# A target maximum zone-centre phonon frequency without LO shift among crystals of space group Pm-3m

Here the search runs over 9 crystals of space group Pm-3m, seeking a maximum zone-centre phonon frequency without LO shift of 272.04 cm⁻¹ within 20.00 cm⁻¹. We compute one candidate at a time, with PBEsol in VASP. From earlier calculations, the candidates have these values of volume per atom:

```
candidate  volume per atom (Å³)
Mg3AsH3                  16.798
CdNi3C                   11.071
Ba3GeTe4                 39.177
Mg3BiH3                  21.083
Ca3SeC                   23.399
Mg3GaP                   22.726
HfCr3N4                   9.536
Ti3TlC                   14.916
Mg3SbH3                  20.196
```

Earlier results for crystals of space group Pm-3m show that those with a larger volume per atom mostly have a lower maximum zone-centre phonon frequency without LO shift. This guides the choice of the next candidate.

We start with Mg3GaP, whose maximum zone-centre phonon frequency without LO shift comes out as 483.30 cm⁻¹. The result lies above the target. We therefore move to Ba3GeTe4, with a larger volume per atom of 39.177 Å³, and obtain 125.93 cm⁻¹. Since this falls short, we choose a candidate with a smaller volume per atom, namely Ca3SeC (23.399 Å³). Its result is 380.13 cm⁻¹. The search ends without a match. On the results so far and the rule guiding the search, the crystal sought should have a volume per atom between 23.399 Å³ and 39.177 Å³, yet none of the untried candidates falls in that range. The closest result was that of Ca3SeC, at 380.13 cm⁻¹.